Among 13 crystals that contain zirconium, I look for one with a minimum direct gap of 3.3 eV, allowing 0.1 eV either way. Each candidate is calculated separately with PBEsol in the unnamed code. I do not need to calculate the mean atomic mass. It is known for all candidates and listed here.

```
candidate         structure  mean atomic mass (u)
ZrS2              CdI2 type                    52
Sr3Zr2O7             I4/mmm                    46
ZrO2               P4_2/nmc                    41
SrZrO3     cubic perovskite                    45
Zr3N4                 Fd-3m                    47
SrZrO3                 Imma                    45
BaZrO3               I4/mcm                    55
SrZrO3               I4/mcm                    45
ZrO2                anatase                    41
ZrO2               fluorite                    41
SrZrO3                 P4mm                    45
PbZrO3     cubic perovskite                    69
ZrO2                 Pca2_1                    41
```

I choose the next candidate using a trend from earlier results: in crystals that contain zirconium, a higher mean atomic mass mostly comes with a smaller minimum direct gap.

My first calculation is for ZrO2 (Pca2_1), and it gives 4.0 eV.

Too high, so the next candidate should have a higher mean atomic mass. I pick Sr3Zr2O7, with 46 u, which gives 3.3 eV.

This crystal meets the requirement, so no further candidates need to be checked.